Among 12 crystals that contain phosphorus, the aim is one with a maximum zone-centre phonon frequency without LO shift of 766.2 cm⁻¹, within 10.0 cm⁻¹. Candidates are calculated one after another with MACE-MPA-0 in MACE 0.3.16. The candidates and their known mean atomic masses are as follows.

| candidate | mean atomic mass (u) |
|---|---|
| Ga2SbP (P3m1) | 73.0 |
| CaEuMn4P4 (P2/m) | 53.6 |
| Li4Ru3MoP4 (Amm2) | 45.9 |
| Ga2InAs2P (I-4m2) | 72.5 |
| Ga4InP5 (R3m) | 54.9 |
| In4PIO4 (C2/m) | 68.1 |
| LiZr2PO6 (P4/mmm) | 31.6 |
| AlIn2AsP2 (P3m1) | 65.6 |
| Ca2Si2AsP2Cl3 (Cm) | 38.0 |
| NiMoP2 (P6_3/mmc) | 54.1 |
| CsCrP2Se7 (C2) | 72.7 |
| In3As2P (I-4m2) | 87.5 |

In earlier results for crystals that contain phosphorus, the maximum zone-centre phonon frequency without LO shift was mostly lower where the mean atomic mass was higher. I took this as the guide for the search.

1. First candidate: Li4Ru3MoP4, giving 424.9 cm⁻¹.
2. Too low. I moved to a lower mean atomic mass with LiZr2PO6 (31.6 u), which gives 763.5 cm⁻¹.

So this crystal is the one that was wanted, and no further candidates need to be checked.